Searching crystals that contain yttrium for a target maximum zone-centre phonon frequency without LO shift

We now ask which of 16 crystals that contain yttrium has a maximum zone-centre phonon frequency without LO shift of 568.84 cm⁻¹, within 30.00 cm⁻¹, calculating the maximum zone-centre phonon frequency without LO shift for one candidate at a time with PBEsol in VASP.

Earlier calculations provide the bulk modulus for each of the candidates, and we collect these values in the table that follows.

```
candidate  structure  bulk modulus (GPa)
YCu2Sn       Heusler                 100
YSc2InN4       I-4m2                 191
YAu2          I4/mmm                 115
Li4YTaO6          C2                 106
Y3SnC          Pm-3m                  89
YSc2GaN4        P2/m                 191
YInCu2       Heusler                  97
YScN2            R3m                 131
YZrHf2          Pmm2                  86
YScAl2N4         R3m                 212
CsYSe2          R-3m                  39
YAg2B2C       I4/mmm                 149
Y3InC          Pm-3m                  84
Y2ScInN4          Cm                 175
YTaO4           P2/c                 156
Y3Zn2Ag       P4/mmm                  69
```

Among crystals that contain yttrium, a higher bulk modulus has mostly gone together with a higher maximum zone-centre phonon frequency without LO shift in earlier results. We use this trend to decide which candidate to try next. Beginning with YTaO4, we find a maximum zone-centre phonon frequency without LO shift of 802.69 cm⁻¹. This is too high, so a crystal with a lower bulk modulus is chosen next: YAu2, with a bulk modulus of 115 GPa. It gives 173.29 cm⁻¹. A straight line through the last two results puts the target at a bulk modulus of about 141 GPa. Of the crystals left, YAg2B2C comes nearest, with 149 GPa, and it gives 1446.46 cm⁻¹. By a linear estimate from the last two results, the target should lie at a bulk modulus of about 126 GPa. The candidate left that comes nearest is YScN2, with 131 GPa, and its result is 593.63 cm⁻¹. This crystal thus meets the target of 568.84 cm⁻¹ within the tolerance, and the search is complete after four runs.